# Screening films that contain ruthenium for one particular surface energy

Here are 13 films that contain ruthenium. We want one whose surface energy comes to 1.191 J/m², within 0.060 J/m². Candidates are calculated one after another with PBE in the unnamed plane-wave code.

Earlier calculations already give the mean nearest-neighbour distance of each candidate. The table below lists them.

| candidate | crystal structure | film | mean nearest-neighbour distance (Å) |
|---|---|---|---|
| ZrNiRuSi2(100) | I-4m2 | 5.8 Å | 2.4048 |
| VRuN(100) | I-4m2 | 10.1 Å | 2.0023 |
| RuWO4(100) | Cmmm | 6.8 Å | 1.8989 |
| RuSi(001) | P2_13 | 16.6 Å | 2.3989 |
| RuBiO3(11-20) | R3c | 5.8 Å | 2.0045 |
| NiRu5(100) | Pmn2_1 | 6.8 Å | 2.5249 |
| TaNbRu2(110) | P4/mmm | 8.7 Å | 2.6518 |
| Ru2SbP(100) | Pmn2_1 | 7.9 Å | 2.4051 |
| Al2GaPtRu2(100) | Cmmm | 10.6 Å | 2.5907 |
| NiRu2Si6(100) | Immm | 3.9 Å | 2.3310 |
| GdPdRuSi2(100) | I-4m2 | 8.2 Å | 2.5195 |
| Zr3RuW2Si3(010) | Amm2 | 12.2 Å | 2.5951 |
| Ti3Ta3Cu2Ru4(10-10) | P-3m1 | 3.8 Å | 2.4740 |

Past calculations on films that contain ruthenium point to a trend. A larger mean nearest-neighbour distance mostly comes with a higher surface energy. This guides the choice of candidates.

The first calculation is for RuSi(001). It yields 2.097 J/m².

That is too high, so the next candidate should have a smaller mean nearest-neighbour distance. The choice is RuBiO3(11-20), whose mean nearest-neighbour distance is 2.0045 Å. It gives 0.668 J/m².

This is below the target. A candidate with a larger mean nearest-neighbour distance should help, and NiRu2Si6(100) has one, at 2.3310 Å. Its result is 1.210 J/m².

That makes this crystal the answer. It took three runs to find it.